Among 8 crystals of two elements, I searched for the one whose effective electron mass is 0.458 mₑ, with a tolerance of 0.009 mₑ. I calculated the effective electron mass for each candidate in turn using r2SCAN in Quantum ESPRESSO.

Earlier calculations give the minimum direct gap for every candidate. I list them below.

| candidate | structure | minimum direct gap (eV) |
|---|---|---|
| CaS | rock salt | 3.7 |
| LiF | rock salt | 10.5 |
| Li2O | antifluorite | 6.2 |
| CsBr | CsCl type | 5.0 |
| BeS | P4_2/mnm | 4.4 |
| NaF | rock salt | 7.4 |
| KI | rock salt | 4.5 |
| BeO | P4_2/mnm | 8.0 |

I chose the next candidate based on earlier results for crystals of two elements, where a larger minimum direct gap usually comes with a larger effective electron mass.

1. My first calculation was for CaS, with a result of 0.422 mₑ.
2. To bring the result up, I went to BeS, which has a larger minimum direct gap (4.4 eV). Its result was 0.463 mₑ.

This crystal is the one I was looking for, so the search ended there.